# Biaxial strain in the (001) plane as a handle on the density of RuO2 (rutile)

At which biaxial strain in the (001) plane does the density of RuO2 (rutile) come to 7.38 g/cm³, within 0.01 g/cm³? Calculations with PBEsol in the unnamed plane-wave code answer this. For this exercise, the available settings are limited to -2.25, -1.5, -0.75 and 0 %.

The first run, at 0 %, gives 7.17 g/cm³. So far the result is too low, and it is known that stretching a crystal usually lowers its density. The search therefore continues with -0.75 % and obtains 7.23 g/cm³. Drawing a straight line through the last two results gives an estimate of about -2.62 %. We run at -2.25 %, the nearest available setting, and get 7.38 g/cm³. This result lies within the tolerance, and the search ends here.